# Required pressure for a given lattice parameter a of Zn3AlInO6 (R3m)

I need the pressure at which Zn3AlInO6 (R3m) has a lattice parameter a of 3.2605 Å, with a tolerance of 0.0030 Å. To find it I ran PET-MAD-S 1.6 calculations in UPET 0.3.1 at several settings. For this check, calculations are possible at 0, 3, 6 and 9 GPa only, and I cannot add intermediate settings.

The first run, at 0 GPa, gives 3.2979 Å. The value so far is too high. Since pressure usually shortens the lattice parameters, I moved to 3 GPa, which gave 3.2790 Å.

From the last two runs, a linear estimate points to about 5.9 GPa, so I chose 6 GPa as the nearest available setting. It gives 3.2610 Å. This value is acceptable, and I stopped the search.